The task is to find, among 13 crystals that contain bromine, a crystal whose band gap is 3.29 eV to within 0.20 eV. I run HSE03 calculations in VASP 6.6.1 for one candidate after another. For the structures themselves I relied on a prior relaxation with PBEsol. The following list shows the mean atomic mass of all candidates, which is available before the search begins.

| candidate | structure | mean atomic mass (u) |
|---|---|---|
| CsCu2Br3 | Cmcm | 83.3 |
| Cs2Pb2Br3Cl3 | P-4m2 | 102.6 |
| NaBr | rock salt | 51.4 |
| K2BrCl | P4/mmm | 48.4 |
| RbSr2AsBr2 | P-6m2 | 82.6 |
| Cs2Pb2Br3Cl3 | P4mm | 102.6 |
| KBr | rock salt | 59.5 |
| Cs2SnPbI4Br2 | Pmmm | 125.9 |
| Zn4Cd2Hg2P4BrCl3 | Fmm2 | 74.9 |
| Zn2CdHgP2Br2 | Pmm2 | 83.2 |
| Li6CdBr8 | Fm-3m | 52.9 |
| AuBr | rock salt | 138.4 |
| Cs2TeBr3Cl3 | R3m | 82.2 |

Within crystals that contain bromine, the earlier data show that a higher mean atomic mass usually means a smaller band gap. This guides which crystal I look at next. For KBr, the first crystal I calculate, the result is 5.44 eV. Too high, so the next candidate should have a higher mean atomic mass. I pick CsCu2Br3, with 83.3 u, which gives 3.19 eV. This candidate is the one I wanted, found after two runs.